Which of these 10 crystals of two elements has a maximum zone-centre phonon frequency without LO shift of 436 cm⁻¹, within 20 cm⁻¹? I calculated the maximum zone-centre phonon frequency without LO shift with PET-MAD-S 1.6+D3(BJ) in UPET, one candidate at a time.

The table below gives the mean nearest-neighbour distance of each candidate, taken from earlier calculations.

| candidate | mean nearest-neighbour distance (Å) |
|---|---|
| ZrS2 (CdI2 type) | 2.566 |
| PdO (P4_2/mmc) | 2.026 |
| BaTe (rock salt) | 3.500 |
| AgCl (wurtzite) | 2.575 |
| HfSe2 (CdI2 type) | 2.663 |
| GaN (wurtzite) | 1.940 |
| H11C19 (P2_1/c) | 1.156 |
| InSe (P6_3/mmc) | 2.642 |
| Si3As4 (P31c) | 2.351 |
| InTe (P6_3/mmc) | 2.816 |

I chose the next candidate using a trend from earlier results for crystals of two elements: where the mean nearest-neighbour distance is larger, the maximum zone-centre phonon frequency without LO shift is mostly lower.

1. The search starts at InTe, whose maximum zone-centre phonon frequency without LO shift is 208 cm⁻¹.
2. Too low. I moved to HfSe2, whose mean nearest-neighbour distance is smaller at 2.663 Å, and got 230 cm⁻¹.
3. A straight line through the last two results puts the target at a mean nearest-neighbour distance of about 1.230 Å. The nearest candidate left is H11C19 (1.156 Å), and it gives 3185 cm⁻¹.
4. By a straight line through the two latest results, the target lies near a mean nearest-neighbour distance of 2.558 Å. So next is ZrS2, at 2.566 Å: 324 cm⁻¹.
5. Since the result is below the target, I picked Si3As4, with a smaller mean nearest-neighbour distance of 2.351 Å. Its result is 435 cm⁻¹.

This crystal is the match, and the search is finished after five runs.